The aim is to find the strain along [010] under uniaxial stress at which the band gap of BaTiO3 (Amm2) equals 2.548 eV, within a tolerance of 0.010 eV. The calculations use PBE in VASP 6.6.1. The set of settings at which calculations were possible is limited to 0, +1, +2 and +3 %.

The search begins at +1 %, where the value obtained is 2.409 eV. This value is too low. Since a single run does not indicate in which direction to proceed, a second calculation is made at +2 %, which yields 2.477 eV. On a linear estimate from the last two points, the target should be reached at roughly +3.0 %. At +3 %, the nearest setting available, the calculation gives 2.548 eV. The result is therefore within the tolerance, and the search concludes.